### Mg2CdAg (Heusler): finding the strain along [111] under uniaxial stress that gives a target transverse strain

Using LDA in SIESTA, we searched for the strain along [111] under uniaxial stress at which Mg2CdAg (Heusler) has a transverse strain of -0.16 %, within 0.03 %. Only -2, -1, +1 and +2 % are available as settings for the runs.

The first run, at -2 %, gives 0.33 %. It is known that a crystal that is stretched in one direction usually shrinks across it. The result so far was too high, so the next setting was -1 %. This gave 0.17 %. The linear estimate is +1.1 %. The nearest setting we can use is +1 %. It gives -0.16 %. The target was -0.16 %, and this result is within the tolerance. The search ended after three runs.